In this protocol the effective electron mass of 14 crystals that contain oxygen is calculated one crystal after the other with PBEsol in ABINIT 10.8.3 until one of them reaches 0.48 mₑ within 0.02 mₑ. The table below gives, for each candidate, the band gap obtained in earlier calculations.

| candidate | band gap (eV) |
|---|---|
| MgSc4CdO8 (F-43m) | 3.609 |
| TaAlGe2O6 (Fm-3m) | 1.992 |
| SrPb2P2O8 (R-3m) | 3.946 |
| Li2H4BrClO2 (P2_1/m) | 4.988 |
| LaGaO3 (cubic perovskite) | 3.352 |
| AlInO3 (R-3c) | 2.131 |
| LiAlO2 (P4_12_12) | 4.597 |
| MgIn4CdO8 (F-43m) | 1.411 |
| Sc3Zn2GaO8 (R-3m) | 3.015 |
| SnSiO4 (P2_12_12) | 2.456 |
| SrHfO3 (I4/mcm) | 4.152 |
| ZnIn4CdO8 (F-43m) | 1.096 |
| Al2O3 (R-3c) | 5.958 |
| AlGaCu2O4 (Pnnm) | 1.468 |

Earlier results for crystals that contain oxygen show that those with a larger band gap mostly also have a larger effective electron mass, and this guides the choice of the next candidate.

We begin with Sc3Zn2GaO8, and the calculation gives 0.33 mₑ. Because the last result is too low, we move to LiAlO2, whose band gap of 4.597 eV is larger. The calculation yields 0.48 mₑ. Since the value falls inside the tolerance, the search ends here with this crystal as the one sought.